# Search for a target band gap among crystals that contain magnesium

We search 13 crystals that contain magnesium for a band gap of 4.433 eV, allowing a tolerance of 0.200 eV. Each candidate is treated individually with CP2K at the revPBE+D3(BJ) level. The crystal structures entering these calculations had been optimized with PBEsol.

The table below lists the previously known mean atomic mass of each candidate.

| candidate | mean atomic mass (u) |
|---|---|
| Mg2Zn3CdO6 (R3) | 37.8 |
| LiMgSn (P6_3/mmc) | 50.0 |
| MgAg3 (I4/mmm) | 87.0 |
| MgZnCdO3 (P3m1) | 41.7 |
| MgSiO3 (C2/m) | 20.1 |
| Mg3H2Cl4 (I4/mmm) | 24.1 |
| Ba2MgInSi2 (Pmm2) | 78.3 |
| Mg3Sn (Cu3Au type) | 47.9 |
| MgZnO2 (Pmc2_1) | 30.4 |
| MgHg2SeS2 (I-4m2) | 94.8 |
| MgSnO3 (R-3) | 38.2 |
| MgCd3Se2S2 (Amm2) | 72.9 |
| Li2MgPb (P6_3/mmc) | 61.3 |

Within crystals that contain magnesium, a higher mean atomic mass has mostly been found together with a smaller band gap in previous results, and this observation informs which candidate is examined next.

The initial candidate, MgZnCdO3, returns a band gap of 0.166 eV. The result being too low, the search proceeds to MgSiO3, whose mean atomic mass of 20.1 u is lower. It returns 4.449 eV. Accordingly, this is the crystal in question, and the search ends here.